Here is the question. Which of these 10 crystals that contain antimony has a shear modulus of 12.4 GPa, within 2.0 GPa? We calculate the shear modulus one candidate at a time, with PBE+D3 in CP2K 2026.2.

Earlier calculations already give the mean nearest-neighbour distance for each candidate. The table shows them.

| candidate | structure | mean nearest-neighbour distance (Å) |
|---|---|---|
| Al2SbAs | P3m1 | 2.53 |
| In2Ag4SnSb | Pmm2 | 2.92 |
| BiSb3S6 | R3m | 2.75 |
| Sb2Te2S | R3m | 2.93 |
| GaBSbAs | R3m | 2.24 |
| AlBSbAs | R3m | 2.25 |
| LiSbS2 | R-3m | 2.71 |
| Al4SbAsP2 | Pmm2 | 2.44 |
| Cs2AgSbBr6 | Fm-3m | 3.06 |
| BiSbTe2Se | R3m | 3.05 |

We can lean on earlier results for crystals that contain antimony. In those, the shear modulus is mostly lower where the mean nearest-neighbour distance is larger. So we pick candidates with that in mind.

1. The search begins with GaBSbAs. Its shear modulus is 57.2 GPa.
2. Too high. We move to BiSbTe2Se, whose mean nearest-neighbour distance is larger at 3.05 Å. That gives 17.3 GPa.
3. Above target. We go to Cs2AgSbBr6, with its larger mean nearest-neighbour distance of 3.06 Å, and get 11.5 GPa.

This meets 12.4 GPa within the tolerance. So the search has found its crystal.